Using VASP at the PBEsol0 level, we searched for the share of S replaced by Se giving SbSI (P2_1/m) a band gap of 2.397 eV, within 0.010 eV. All structures were relaxed with PBEsol before these calculations. Only 0, 25, 50 and 75 % can be used as settings for the runs.

The run at 50 % comes out at 2.349 eV.

The value lies below the target, so a second point at 75 % was calculated to fix the direction. It gives 2.279 eV.

Linearly, the target should lie near 33 %. The closest setting available is 25 %, and it gives 2.393 eV.

This is close enough to 2.397 eV, and the search ends after three runs.